Using Quantum ESPRESSO with PBE, we search for the pressure at which Fe (bcc) reaches a Fermi velocity of 3.981 ×10⁵ m/s, within 0.008 ×10⁵ m/s. Calculations are available only at the following settings: 0, 2, 4, 6 and 8 GPa.

At 0 GPa, the first calculation gives 3.899 ×10⁵ m/s. Since the first run already sat at one end of the range of settings and its value was too low, the remaining candidates all lie on one side of it. Of these, 4 GPa comes next, and it gives 3.986 ×10⁵ m/s. The search therefore ends after two runs, since the result is within the tolerance.